## Looking through crystals of space group P3m1 for the right volume per atom

We have 11 crystals of space group P3m1 and want one whose volume per atom is 20.47 Å³, give or take 0.30 Å³. The volume per atom is calculated with the unnamed plane-wave code at the PBE+D3(BJ)-ATM level, one crystal at a time.

Before we start, here is the mean atomic mass of each candidate, which is known in advance.

| candidate | mean atomic mass (u) |
|---|---|
| W2Te3Se | 138 |
| GaInSeS | 74 |
| NaLiSe2 | 47 |
| GaAgSeS | 72 |
| GaCuSeS | 61 |
| NaLiS2 | 24 |
| MgZnAsF | 46 |
| NaLiTe2 | 71 |
| GaTlSeS | 96 |
| ZrTiSe2S2 | 60 |
| NaLiO2 | 15 |

For crystals of space group P3m1, earlier results suggest that the volume per atom is mostly larger where the mean atomic mass is higher. This is our guide in choosing the next candidate. The first candidate is NaLiSe2. Its volume per atom comes out as 21.56 Å³. Since the value is too high, we look for a lower mean atomic mass. MgZnAsF has 46 u, and its result is 20.34 Å³. This lies within the tolerance, so we have found our crystal after two runs.